We search 13 crystals that contain sulfur for one with a minimum direct gap of 7.03 eV to within 0.10 eV. Candidates are calculated one after another using r2SCAN+D3(BJ) in VASP 6.6.1.

For each candidate, the mean nearest-neighbour distance from earlier calculations is given in the table below.

\begin{tabular}{lr}
\hline
candidate & mean nearest-neighbour distance (Å) \\
\hline
Al2Ga6Te3Se3S2 (Pm) & 2.45 \\
BPS4 (I222) & 1.95 \\
AlIn7S8 (Cm) & 2.47 \\
Zr3HfS8 (C2/m) & 2.55 \\
NbS3 (P-1) & 2.24 \\
ZrHf2Se5S (Cm) & 2.62 \\
Mo4Se7S (P3m1) & 2.51 \\
SiS2 (I-42d) & 2.13 \\
SF6 (Im-3m) & 1.58 \\
ZrSn3S8 (Cm) & 2.56 \\
HfSn3S8 (C2/m) & 2.55 \\
WMo3Se2S6 (Cm) & 2.42 \\
Mo2SeS3 (C2/m) & 2.42 \\
\hline
\end{tabular}

The choice of the next candidate follows a tendency seen in earlier results for crystals that contain sulfur, where a larger mean nearest-neighbour distance mostly goes with a smaller minimum direct gap.

The first candidate is Mo2SeS3, with a minimum direct gap of 1.62 eV. This is too low, so a crystal with a smaller mean nearest-neighbour distance comes next: SF6, whose mean nearest-neighbour distance is 1.58 Å. It gives 7.04 eV. The search thus ends with this crystal, which meets the target within the tolerance.